### Biaxial strain in the (010) plane and the effective hole mass of ZnPbS2 (Cm)

This section determines the biaxial strain in the (010) plane at which ZnPbS2 (Cm) has an effective hole mass of 0.382 mₑ, within 0.006 mₑ, using LDA in GPAW. All calculations use structures relaxed beforehand with PBEsol. Only the following settings are available for the runs: -1.5, -0.75, 0, +0.75 and +1.5 %.

The search begins at 0 %, which gives 0.427 mₑ. One run leaves the direction open, and the value is too high. The second run, at +0.75 %, gives 0.459 mₑ.

According to a straight line through the last two runs, about -1.05 % should meet the target. The run at -0.75 %, the closest setting, gives 0.401 mₑ. Drawing a straight line through the last two results puts the target near -1.24 %, so the next run is at -1.5 %. It gives 0.379 mₑ. The target of 0.382 mₑ is met within the tolerance, and no further runs are needed.